At what biaxial strain in the (0001) plane does the density of TaW2N3 (P-62c) reach 15.5 g/cm³, to within 0.1 g/cm³? We answer this with calculations using PBE in VASP 6.6.1. Only the settings -1.2, 0, +1.2 and +2.4 % are open to calculation, and no values in between can be tried.

Starting at +2.4 %, we find 15.0 g/cm³.
So far the value is too low. Physics gives a clear hint here: stretching a crystal usually lowers its density. Following that hint, we move to +1.2 % and obtain 15.2 g/cm³.
Right direction, not far enough. At 0 %, one step further, the result is 15.5 g/cm³.
This meets the tolerance, and no further runs are needed.

The following table summarizes each run described so far, keeping the order in which they were made.

```
strain (%),density (g/cm³)
2.4,15.0
1.2,15.2
0,15.5
```